The minimum direct gap of GaAlN2 (P3m1) as a function of biaxial strain in the (0001) plane

The question is at which biaxial strain in the (0001) plane the minimum direct gap of GaAlN2 (P3m1) reaches 2.36 eV, within 0.02 eV. Calculations with PBE+D4 in CP2K answer it. The calculations rest on structures relaxed earlier with PBE. Calculations are available only at 0, +1.2, +2.4 and +3.6 %, so the answer must be chosen from these settings.

The first run, at +3.6 %, gives 1.95 eV.

The value from the first run, made at a limiting setting, falls below the target. The search therefore continues on the only side left, where +2.4 % gives 2.16 eV.

A linear estimate from the last two results puts the target at about +1.3 %, so the run is made at +1.2 %, the closest setting available, and gives 2.27 eV.

A straight line through the last two runs reaches the target near +0.2 %. The nearest available setting, 0 %, gives 2.35 eV.

The target of 2.36 eV is thereby reached within the tolerance, after four runs in total.

The following table summarizes every run in the sequence in which it was carried out.

```
strain (%)  minimum direct gap (eV)
3.6                            1.95
2.4                            2.16
1.2                            2.27
0                              2.35
```